Using VASP with rev-vdW-DF2, the search determines the pressure at which the density of ScInAsI (P-6m2) equals 5.30 g/cm³, within a tolerance of 0.03 g/cm³. No runs can be made between the listed settings, which are 0, 1, 2 and 3 GPa.

At 0 GPa, the starting point, the result is 4.65 g/cm³.

The latest result is too low. The next setting is taken from the side indicated by the fact that pressure raises the density, so the search proceeds to 1 GPa, where the value is 4.98 g/cm³.

Following a straight line through the previous two runs, the target should lie near 2.0 GPa. The nearest setting that can be used is 2 GPa, and it yields 5.15 g/cm³.

A straight line through the last two runs reaches the target at about 2.9 GPa. The nearest available setting is 3 GPa, which gives 5.30 g/cm³.

The value is close enough to the target, and the workflow ends the search at this point.